At which strain along [100] under uniaxial stress does the maximum zone-centre phonon frequency without LO shift of GeO2 (rutile) reach 825.7 cm⁻¹, within 0.9 cm⁻¹? We answered this with calculations using PBEsol in Quantum ESPRESSO 7.5. Calculations are available only at -2, -1, 0, +1 and +2 %, so the answer is limited to these settings.

The first run, at -1 %, gives 823.0 cm⁻¹. As the result is too low and the direction is not yet known, a second run at +1 % followed, giving 813.9 cm⁻¹.

The last two runs, joined by a straight line, suggest roughly -1.6 %, and the nearest setting we could use, -2 %, yields 826.1 cm⁻¹. With this the target of 825.7 cm⁻¹ is met within the tolerance, and the search is complete.